**Matching a wanted ionisation energy among films that contain lead**

Using LDA in Quantum ESPRESSO 7.5, I searched 9 films that contain lead for an ionisation energy of 6.966 eV, within 0.080 eV, one calculation at a time. For each candidate, the mean nearest-neighbour distance is known from earlier calculations. Here are the values.

| candidate | crystal structure | film | mean nearest-neighbour distance (Å) |
|---|---|---|---|
| ZrPbS3(010) | Pnma | 3.7 Å | 2.45 |
| Pb2SeS(010) | C2/m | 4.2 Å | 2.72 |
| Pb5SeS4(100) | I4/mmm | 8.3 Å | 2.73 |
| PbClF(100) | P4/nmm | 6.0 Å | 2.56 |
| Pb2TeSe(11-20) | R-3m | 4.4 Å | 2.84 |
| SnPb4Se5(100) | I4/mmm | 8.5 Å | 2.81 |
| PbS(001) | rock salt | 14.6 Å | 2.80 |
| PbF2(111) | fluorite | 17.0 Å | 2.45 |
| WPbO4(001) | I4_1/a | 8.7 Å | 1.91 |

Earlier results offer a useful hint for films that contain lead. Those with a larger mean nearest-neighbour distance mostly have a lower ionisation energy, so I chose with that in mind. First up is Pb2SeS(010), with an ionisation energy of 5.000 eV. That is too low, so next comes a crystal with a smaller mean nearest-neighbour distance: WPbO4(001), with 1.91 Å. It gives 6.956 eV. So this is the crystal the search was meant to find.